# Crystals that contain magnesium: locating a crystal with a chosen minimum direct gap

We look among 11 crystals that contain magnesium for one with a minimum direct gap of 3.6 eV, within 0.1 eV. The minimum direct gap is calculated for one candidate at a time, with PBEsol in Quantum ESPRESSO. Known values of formation energy from earlier calculations:

```
candidate           formation energy (eV/atom)
RbMgHBr2 (Pmmm)                         −1.251
Mg5HgTe4Se2 (P3m1)                      −0.811
MgAl2O4 (Cmcm)                          −2.969
MgO (zinc blende)                       −2.637
Mg4CdSe3S2 (I-4m2)                      −1.154
Mg5Zn2Se7 (Immm)                        −1.004
Li2MgGeO4 (C2/m)                        −2.208
Mg3AsP (Pmm2)                           −0.554
Mg3Cd3SeS5 (P3m1)                       −0.992
MgNb2O6 (P4_2/mnm)                      −2.790
Li6MgI8 (Fm-3m)                         −1.361
```

For crystals that contain magnesium, formation energy and minimum direct gap mostly move in opposite directions in earlier results. A higher formation energy therefore suggests a smaller minimum direct gap. The search begins with MgAl2O4, which gives 5.1 eV. Too high, so a crystal with a higher formation energy is tried: MgO, at −2.637 eV/atom, which gives 3.5 eV. This is the crystal sought. In total, two runs were made.